SiO2 (rutile): adjusting share of Si replaced by Ge to reach a prescribed band gap

The question addressed is which share of Si replaced by Ge brings the band gap of SiO2 (rutile) to 5.2 eV, within 0.2 eV. Answers are obtained from mBJ calculations carried out in VASP. All structures were first relaxed using LDA, and the present calculations were performed on these relaxed structures. Calculations are available only at the following settings: 0, 25, 50, 75 and 100 %.

Starting at 0 %, one obtains 7.1 eV.

The first run lay at the limit of the available settings, and its value is too high. Of the settings left, 50 % is taken next. The result is 5.1 eV.

This value satisfies the tolerance, and the search therefore ends.

Exactly 5.2 eV would, by interpolation between the runs, correspond to a setting of about 47.5 %.